We now ask which of 13 crystals that contain nitrogen has an elastic constant C11 of 451 GPa, within 20 GPa. The elastic constant C11 is calculated with MACE-MPA-0 in MACE 0.3.16, one candidate at a time.

The following table gives the volume per atom for each candidate, as obtained in earlier calculations.

| candidate | structure | volume per atom (Å³) |
|---|---|---|
| Al4InN5 | R-3m | 9.314 |
| ThN | rock salt | 17.437 |
| YSc3N | Pm-3m | 19.825 |
| Ca3AlN3 | P4/mmm | 16.517 |
| Fe3NiN | Pm-3m | 10.530 |
| Hf2VN3 | I4/mmm | 10.958 |
| Al5As2P2N | R3m | 19.573 |
| Hf5WN6 | P4/mmm | 11.442 |
| YSc2AlN4 | R-3m | 11.562 |
| YAlN2 | P4/mmm | 12.304 |
| Si2PbN4 | I-42d | 12.165 |
| GaN | rock salt | 9.694 |
| Hf2TiC2N | I4mm | 11.544 |

In earlier results for crystals that contain nitrogen, crystals whose volume per atom is larger mostly have an elastic constant C11 that is lower. This gives us a reasonable order in which to try the candidates. The first candidate is YSc3N, and its elastic constant C11 comes out as 93 GPa. Since the value is too low, the next candidate should have a smaller volume per atom. We take Hf2VN3, with 10.958 Å³, which gives 438 GPa. This is close enough to the target, so we have found the crystal in question.